Minimum direct gap of TiWO5 (I4mm) as a function of pressure

At which pressure does the minimum direct gap of TiWO5 (I4mm) come to 1.242 eV, within 0.020 eV? Calculations with r2SCAN in GPAW 26.7.0 give the answer. Calculations are available only at the following settings: 0, 4, 8, 12 and 16 GPa.

At 0 GPa, the first run gives 1.091 eV. The first run was made at an extreme setting, and the result was below the target. Only one side of the range is left to try. With 4 GPa the value is 1.165 eV. A straight line through the two latest points meets the target at roughly 8.2 GPa, so the next run is at the nearest available setting, 8 GPa. It yields 1.242 eV. That is close enough to the target of 1.242 eV, and the search ends after three runs.